**Choice of biaxial strain in the (001) plane for a target density of LuNiBi (half-Heusler)**

The aim is to find the biaxial strain in the (001) plane at which the density of LuNiBi (half-Heusler) reaches 11.193 g/cm³, within 0.010 g/cm³. Calculations with PBE in VASP are used. Runs can be made at -1.5, -1, -0.5 and 0 % and at no other settings.

A first run at 0 % gives 11.109 g/cm³. As the value is too low and stretching a crystal usually lowers its density, the next run uses −0.5 %. The result is 11.189 g/cm³. This lies within the tolerance, and the search is complete.